The question is at which share of Zn replaced by Mg the volume per atom of ZnCdTe2 (P3m1) reaches 33.82 Å³, within 0.10 Å³. We answer it with PBEsol calculations in VASP. Runs exist for 0, 33.3, 66.7 and 100 %. Those are the only settings we can pick from.

At 0 %, the first calculation comes out at 31.00 Å³. So the opening run was at the edge of the range, and it gave too low a value. There is no room to go further out, which means every remaining candidate is on one side. We take 33.3 % next and get 31.93 Å³.

We moved in the right direction but fell short, so the next run is further on, at 66.7 %, giving 32.87 Å³. That went the right way without reaching the target. Going further, to 100 %, gives 33.83 Å³. This result is within the tolerance, which ends the search.